The question is at which biaxial strain in the (001) plane the band gap of PbTe (rock salt) reaches 0.467 eV, within 0.010 eV. I answered it with LDA calculations in CP2K 2026.2. We can only run the calculations at -2, -1, 0, +1 and +2 %.

The first setting is -2 %. The result is 0.440 eV.

With the first run at the limit of the range giving a value that was too low, every remaining setting lies on one side of it. Next in line was -1 %, which gave 0.509 eV. Between the neighbouring settings -2 % and -1 %, the result crosses 0.467 eV, but neither one is within the tolerance. So no available setting meets the target. The closest result is 0.440 eV, from -2 %. Linear interpolation puts 0.467 eV at about -1.6 %.